The objective is to find, among 11 chlorine-doped crystals, a crystal whose change in volume per atom is 1.9 % within 0.2 %. Each candidate is calculated separately with PBE in VASP 6.6.1.

The table below lists the distance to the site's neighbours of each candidate, as known from earlier calculations.

\begin{tabular}{lrrr}
\hline
candidate & crystal structure & defect & mean distance to neighbours (Å) \\
\hline
Mg2TeS & Cm & Cl-doped, +2.4\% biaxial strain in the (11-20) plane, cell of 32 atoms & 2.84 \\
YB2 & P6/mmm & Cl-doped, −1\% biaxial strain in the (0001) plane, cell of 24 atoms & 2.41 \\
PbSe & rock salt & Cl-doped, cell of 32 atoms & 3.21 \\
LiB2C4 & Cmmm & Cl-doped, cell of 28 atoms & 2.11 \\
Si2N2O & Cmc2\_1 & Cl-doped, cell of 30 atoms & 2.22 \\
Al2CO & Ima2 & Cl-doped, cell of 32 atoms & 2.41 \\
MgZn2HgS4 & P3m1 & Cl-doped, cell of 32 atoms & 2.74 \\
Sn2SeS3 & R-3m & Cl-doped, cell of 24 atoms & 2.83 \\
Pd2Te2SeS & Pm & Cl-doped, cell of 24 atoms & 2.70 \\
TaNb3O8 & Cmmm & Cl-doped, cell of 24 atoms & 2.52 \\
CuBiSeO & P4/nmm & Cl-doped, cell of 32 atoms & 3.21 \\
\hline
\end{tabular}

For chlorine-doped crystals, earlier results indicate that the change in volume per atom is mostly smaller where the distance to the site's neighbours is larger. This trend is used to select the next candidate.

1. Starting with Cl-doped Si2N2O, the calculation yields a change in volume per atom of 3.7 %.
2. Since the result exceeds the target, the next candidate should have a larger distance to the site's neighbours. This is Cl-doped YB2 (2.41 Å), which gives 1.9 %.

The crystal sought has thus been found after two runs.